Using VASP with r2SCAN, we calculate the formation energy of 12 crystals of space group Fm-3m one at a time until one comes within 0.070 eV/atom of −3.051 eV/atom.

From earlier calculations, we have the following values of mean nearest-neighbour distance for the candidates.

| candidate | mean nearest-neighbour distance (Å) |
|---|---|
| Sr2TiMoO6 | 2.135 |
| ZrGe2SnO6 | 2.188 |
| ZrTaF6 | 2.057 |
| LiScAg2Cl6 | 2.622 |
| K2YAuCl6 | 2.848 |
| RbK2ScCl6 | 2.822 |
| Ba2TaBiO6 | 2.234 |
| Ba2TaRuO6 | 2.177 |
| Rb2TeBrF6 | 2.397 |
| Tl2SnCl6 | 2.686 |
| CdAu3 | 2.871 |
| Cs2InAgCl6 | 2.792 |

Earlier results for crystals of space group Fm-3m show that those with a larger mean nearest-neighbour distance mostly have a higher formation energy, which helps guide the choice here.

First up is Ba2TaBiO6, which gives −2.803 eV/atom. With the result above the target, we try Sr2TiMoO6, whose mean nearest-neighbour distance of 2.135 Å is smaller. Its result is −3.073 eV/atom. That makes it the crystal the search was after, and it ends after two runs.